### Searching indium-doped crystals for a chosen substitution energy

There are 12 indium-doped crystals to choose from. We want one whose substitution energy is 3.2 eV, to within 0.1 eV. The substitution energy is calculated for each candidate in turn, with the unnamed plane-wave code at the LDA level.

The distance to the site's neighbours of every candidate is already known from earlier calculations. Here they are.

| candidate | crystal structure | defect | mean distance to neighbours (Å) |
|---|---|---|---|
| HfMnO3 | R3c | In-doped, cell of 40 atoms | 2.3270 |
| Pt2SiGe | Pmc2_1 | In-doped, cell of 32 atoms | 2.7290 |
| Si3Ge3N8 | Imm2 | In-doped, cell of 28 atoms | 2.0177 |
| SiGe9 | R3m | In-doped, cell of 40 atoms | 2.5286 |
| CdPbTe2 | R-3m | In-doped, cell of 28 atoms | 3.0836 |
| Ti2Ag | I4/mmm | In-doped, cell of 27 atoms | 2.8862 |
| BaSrNb2O6 | Fm-3m | In-doped, cell of 30 atoms | 2.0881 |
| Si3Ge3Sn2C2 | R3m | In-doped, cell of 30 atoms | 2.2695 |
| MgSc4Al2Cd | R-3m | In-doped, cell of 32 atoms | 2.9509 |
| VZn3 | Cu3Au type | In-doped, cell of 32 atoms | 2.7007 |
| RuSi | CsCl type | In-doped, cell of 32 atoms | 2.6097 |
| MoN | P6_3mc | In-doped, cell of 32 atoms | 2.2766 |

In earlier results for indium-doped crystals, candidates whose distance to the site's neighbours is larger mostly have a substitution energy that is lower. We rely on this when choosing.

For In-doped Pt2SiGe, the first candidate, we get 0.0 eV. Too low. We move to a smaller distance to the site's neighbours and try In-doped BaSrNb2O6 (2.0881 Å). The result is 3.2 eV. This is the crystal the search was after. It took two runs to find it.